We have been working through 10 films with (0001) faces to find one with an ionisation energy of 4.9 eV, within 0.1 eV, by calculating the ionisation energy of each candidate in turn with LDA in GPAW 26.7.0.

As a starting point, the mean nearest-neighbour distance of each candidate, obtained in earlier calculations, is given in the table below.

```
candidate	crystal structure	film	mean nearest-neighbour distance (Å)
Ga2O3(0001)	R-3c	6.7 Å	1.88
Bi(0001)	R-3m	3.8 Å	3.05
GeS2(0001)	P3_221	9.2 Å	2.17
KMo3S3(0001)	P6_3/m	4.4 Å	2.48
Ge3N4(0001)	P6_3/m	4.6 Å	1.79
LuOF(0001)	R-3m	6.2 Å	2.21
In2S3(0001)	R-3c	11.6 Å	2.53
GeO2(0001)	P3_121	7.5 Å	1.76
Na3Bi(0001)	P6_3/mmc	9.6 Å	3.07
Te(0001)	P3_121	17.9 Å	3.03
```

Among films with (0001) faces, a larger mean nearest-neighbour distance has generally gone together with a lower ionisation energy in earlier results, so the search was steered accordingly. We began with Ga2O3(0001) and obtained an ionisation energy of 7.7 eV. Since the value lay above the target, the next candidate was In2S3(0001), which has a larger mean nearest-neighbour distance of 2.53 Å, and its calculation returned 6.9 eV. With the value above the target, we moved to Bi(0001), whose mean nearest-neighbour distance of 3.05 Å is larger, and found 4.9 eV. That matches the target of 4.9 eV, and the search was complete.